Calculations with PBE in VASP determine the biaxial strain in the (010) plane at which the volume per atom of TaNbAl2O8 (Cm) comes to 11.91 Å³, within 0.03 Å³. The available settings are limited to -2, -1, 0, +1 and +2 %.

At 0 %, the first result is 12.06 Å³. It is known that stretching a crystal usually gives it more volume. The value so far being too high, −1 % was chosen next and gave 11.90 Å³. This lies within the tolerance of the target, so the search ends. Exactly 11.91 Å³ would follow at about −0.94 %, by interpolation between the runs.